Screening crystals that contain aluminium for a target minimum direct gap

The task is to identify, among 12 crystals that contain aluminium, a crystal whose minimum direct gap equals 1.539 eV within 0.050 eV. Calculations are performed with PBE in GPAW 26.7.0 for one candidate at a time.

The following table lists the volume per atom of each candidate, as known from earlier calculations.

| candidate | volume per atom (Å³) |
|---|---|
| Al2In2SbAs2P (Pm) | 27.06 |
| Al3BAs4 (Pm) | 21.02 |
| Al2GaAsP2 (I-4m2) | 21.91 |
| CsLaAl2As2 (Pm) | 35.15 |
| InAlN2 (Pna2_1) | 13.05 |
| LuMgAlO4 (I4mm) | 11.17 |
| Al3GaSb2As2 (Fmm2) | 26.75 |
| Al2GaSb3 (I-4m2) | 30.06 |
| MgZnAl4S8 (F-43m) | 18.80 |
| AlP (R-3m) | 21.53 |
| GaAlAs2 (Pmn2_1) | 23.78 |
| AlGa2As3 (Cm) | 23.85 |

Since earlier results for crystals that contain aluminium show a smaller minimum direct gap mostly accompanying a larger volume per atom, this relation serves as a guide in the search.

The first candidate is AlP, for which the minimum direct gap comes out as 0.763 eV.

This is too low, so the next candidate should have a smaller volume per atom. We choose LuMgAlO4, whose volume per atom is 11.17 Å³, and obtain 1.634 eV.

The straight line through the last two results hits the target near 12.30 Å³ in volume per atom. Of the crystals left, InAlN2 is nearest, with 13.05 Å³. It comes out at 1.520 eV.

Since the value falls inside the tolerance, the search ends here with this crystal as the one sought.